We determine the biaxial strain in the (0001) plane at which the phonon-limited electron mobility at 300 K of ZnS (wurtzite) reaches 490.51 cm²/(V s) within 2.00 cm²/(V s), using PBEsol calculations in Quantum ESPRESSO 7.5. For the mobility, the bands were fitted to HSE06 in VASP, and the electron–phonon couplings come from a GGA in Quantum ESPRESSO. Runs are available at -3, -2, -1 and 0 % and at no intermediate values.

Initially, at −1 %, the value is 474.30 cm²/(V s). The value falls short of the target. Since a single run gives no direction, we try 0 % next, obtaining 456.00 cm²/(V s). Linear estimation from the last two points suggests about −1.9 %, so −2 % is run next, yielding 489.75 cm²/(V s). Since this matches the target of 490.51 cm²/(V s) within the tolerance, no further runs are needed.